**Screening films with (010) faces by ionisation energy**

We want to find, among 8 films with (010) faces, a crystal whose ionisation energy is 6.4 eV, allowing 0.1 eV. The ionisation energy is calculated for one candidate after another with r2SCAN in the unnamed code.

Before choosing, we list the band gap of each candidate, which earlier calculations have already provided.

| candidate | crystal structure | film | band gap (eV) |
|---|---|---|---|
| Al2GaAsP2(010) | Imm2 | 9.8 Å | 1.20 |
| In3BiS6(010) | P2_1/m | 3.9 Å | 2.26 |
| Li3AlGa2Se3S3(010) | Cm | 16.5 Å | 1.50 |
| YNbO4(010) | C2/c | 5.5 Å | 4.57 |
| GaIn2AsP2(010) | Cc | 18.5 Å | 1.32 |
| Nb2O5(010) | Pmmn | 12.9 Å | 1.78 |
| Ga2HgSe2(010) | – | 9 Å, Se at the surface | 1.09 |
| AlBN2(010) | Pmc2_1 | 5.0 Å | 2.67 |

Among films with (010) faces, a larger band gap has mostly gone with a higher ionisation energy in earlier results. We use this to decide which candidate to try. First we calculate Nb2O5(010) and obtain 6.1 eV. Too low. The next candidate, In3BiS6(010), has a larger band gap of 2.26 eV and gives 6.4 eV. That matches the target of 6.4 eV, so this crystal is the one sought.